This search goes through 15 films with (11-20) faces to find an ionisation energy of 6.20 eV within 0.10 eV. The calculations use WC in SIESTA, one candidate at a time. We list the band gap of the candidates in the table below. The values are taken from earlier calculations.

```
candidate         crystal structure                    film  band gap (eV)
MgSnN2(11-20)                 P-6m2                   3.7 Å          0.375
CdZnS2(11-20)                  P3m1                   3.9 Å          2.989
MgGeSb2(11-20)                 P3m1                   4.4 Å          0.847
AgInTe2(11-20)                  R3m                   4.7 Å          1.574
Ge4SnTe4S(11-20)                R3m                   4.2 Å          0.764
CsBiHF5(11-20)                    –   8 Å, H at the surface          3.236
Zn2TeS(11-20)                   R3m                   4.0 Å          2.927
SiGe2Sn(11-20)                  R3m         6.2 Å, H-capped          1.315
GaInAsP(11-20)                  R3m                   8.1 Å          1.213
Bi(11-20)                      R-3m                   6.9 Å          0.281
K4NaCl5(11-20)                 R-3m                   4.4 Å          5.199
Si7C(11-20)                    P3m1                   3.6 Å          0.711
SrCuSb(11-20)              P6_3/mmc                   4.5 Å          1.253
CsBiBrF5(11-20)                   –  8 Å, Br at the surface          1.323
CaHgI2F2(11-20)                R-3m                   5.9 Å          2.003
```

For films with (11-20) faces, earlier results link the band gap to the ionisation energy. Those with a larger band gap mostly have a higher ionisation energy. The search makes use of this trend.

For Ge4SnTe4S(11-20), the first candidate, the ionisation energy is 4.64 eV. The result is below the target. A larger band gap is chosen next: Zn2TeS(11-20), with 2.927 eV, which gives 5.82 eV. A linear estimate gives a band gap of about 3.624 eV. Among the remaining candidates, CsBiHF5(11-20) comes closest at 3.236 eV. It gives 8.01 eV. A straight line through the last two results puts the target at a band gap of about 2.981 eV. Of the remaining candidates, CdZnS2(11-20) comes nearest, with 2.989 eV. It gives 6.22 eV. The result agrees with the target of 6.20 eV within the tolerance. This crystal is the one looked for.